For GeCl3 (R-3), we look for the pressure that gives a minimum direct gap of 3.54 eV, accepting a deviation of 0.01 eV. The runs are done with ABINIT 10.8.3 at the LDA level. All structures come from a preceding relaxation carried out with HSE06+D3. No settings other than 0, 1, 2, 3 and 4 GPa can be used for a run.

At 0 GPa, the first calculation gives 3.37 eV. Because the opening run was made at an extreme setting and already gave a value that is too low, the search can only move in one direction. We continue with 2 GPa, which yields 3.46 eV. Drawing a straight line through the last two results, we expect the target near 3.8 GPa. The closest setting we can use is 4 GPa. It gives 3.54 eV. The search ends at 4 GPa: the value 3.54 eV meets the target of 3.54 eV, after three runs.